Calculations with PBEsol in the unnamed code are used to find at which strain along [110] under uniaxial stress the maximum zone-centre phonon frequency without LO shift of Ba2SnO4 (I4/mmm) comes to 576 cm⁻¹, within 2 cm⁻¹. Runs could be performed at -1, 0, +1 and +2 % and at no other settings.

Starting at 0 %, the value obtained is 601 cm⁻¹. This is too high, and one run does not show which way to go, so a second run is made at +2 %. It gives 577 cm⁻¹. The result falls within the tolerance, which concluded the search.